For Si5GePb2 (Cmm2), the question is which strain along [001] under uniaxial stress yields a volume per atom of 25.40 Å³, within 0.01 Å³. The answer is sought through PBE calculations performed with Quantum ESPRESSO. Results can be obtained at -0.8, 0, +0.8 and +1.6 %. Intermediate or additional settings are not available.

The search begins at +0.8 %, which gives 25.49 Å³. At this stage the result is too high. It is known that stretching a crystal usually gives it more volume. The search therefore moves to -0.8 %, where the value is 25.32 Å³. A linear estimate from the last two results places the target near -0.05 %. At 0 %, the closest setting available, the value is 25.40 Å³. The target is thereby reached within the tolerance, which ends the search after a total of three runs.

The table below lists all runs described above, in the order in which they were carried out.

\begin{tabular}{lr}
\hline
strain (\%) & volume per atom (Å³) \\
\hline
0.8 & 25.49 \\
-0.8 & 25.32 \\
0 & 25.40 \\
\hline
\end{tabular}